# Target density of Al7Co4Ir (Pmmm): scan over biaxial strain in the (001) plane

Calculations with PBE in VASP were run for Al7Co4Ir (Pmmm) to find the biaxial strain in the (001) plane giving a density of 5.67 g/cm³, within 0.01 g/cm³. Runs could be carried out only at -1, -0.5, 0, +0.5 and +1 %.

We started at -1 %, which gave 5.81 g/cm³. The result was too high, and it is known that stretching a crystal usually lowers its density. The search therefore moved to 0 %, which gave 5.71 g/cm³. A straight line through the last two runs reached the target at about +0.40 %. The nearest available setting was +0.5 %, which gave 5.67 g/cm³. The value fell within the tolerance around the target of 5.67 g/cm³, which ended the search.